The aim was to find, among 14 films with (110) faces, a crystal with a minimum direct gap of 1.013 eV within 0.200 eV. Calculations used r2SCAN+rVV10 in the unnamed plane-wave code, one candidate after another.

The candidates and their mean nearest-neighbour distance, taken from earlier calculations, are given below.

| candidate | crystal structure | film | mean nearest-neighbour distance (Å) |
|---|---|---|---|
| Si2N2O(110) | Cmc2_1 | 9.4 Å | 1.645 |
| Ti3Pb2O8(110) | C2/m | 10.6 Å | 1.938 |
| SiGeO4(110) | I4_1md | 6.5 Å | 1.755 |
| HgZnTe2(110) | I-42d | 8.9 Å | 2.645 |
| TiNiGe(110) | half-Heusler | 7.9 Å | 2.359 |
| LaNiBi(110) | half-Heusler | 9.4 Å | 2.633 |
| Cs2PtBr6(110) | – | 8 Å, Br at the surface | 2.746 |
| AlN(110) | zinc blende | 4.6 Å | 1.815 |
| HfNiGe(110) | half-Heusler | 8.2 Å | 2.437 |
| TiO2(110) | rutile | 13.0 Å | 1.864 |
| YPO4(110) | I4_1/amd | 12.2 Å | 1.665 |
| YPtSb(110) | half-Heusler | 4.6 Å | 2.678 |
| YScInN3(110) | I4mm | 4.7 Å | 2.218 |
| SrGeF6(110) | Fm-3m | 8.9 Å | 1.865 |

The choice of candidates followed a trend from earlier results for films with (110) faces. In these, the minimum direct gap mostly falls as the mean nearest-neighbour distance rises.

The first candidate is HfNiGe(110). Its minimum direct gap is 0.348 eV. To raise the result, we chose TiNiGe(110), whose mean nearest-neighbour distance is smaller (2.359 Å). This gives 0.227 eV. With TiNiGe(110), the value moved away from the target. The mean nearest-neighbour distance is therefore not all that matters, and we continued the search. To raise the result, we chose YScInN3(110), whose mean nearest-neighbour distance is smaller (2.218 Å). This gives 0.933 eV. The result is within the tolerance, so the search ends with this crystal after three runs.